At which thickness of a film with (111) faces does the work function of Al3Ni (Cu3Au type) reach 4.16 eV within 0.01 eV? Determined by calculations with PBE in VASP. Calculations can be run at 6.7, 8.9, 11.1 and 13.3 Å and at no other settings.

At 11.1 Å the value is 4.07 eV.

The value is too low, and the direction is not yet known. A second run at 6.7 Å gives 4.16 eV. That matches 4.16 eV within tolerance, and the search stops here, after two runs.